At which pressure does the lattice parameter a of Cd4Te2SeS (Pm) come to 7.04 Å, within 0.01 Å? Calculations with PBEsol in the unnamed code answer this. Runs are possible at 0, 1, 2 and 4 GPa only.

Starting at 0 GPa, the calculation gives 7.20 Å.

The current value is too high. It is known that pressure usually shortens the lattice parameters. This points the search to 1 GPa, and the run there gives 7.16 Å.

A straight line through the last two runs reaches the target at about 4.0 GPa. The nearest available setting is 4 GPa, and it gives 7.04 Å.

The value falls within the tolerance of the target, which ends the search.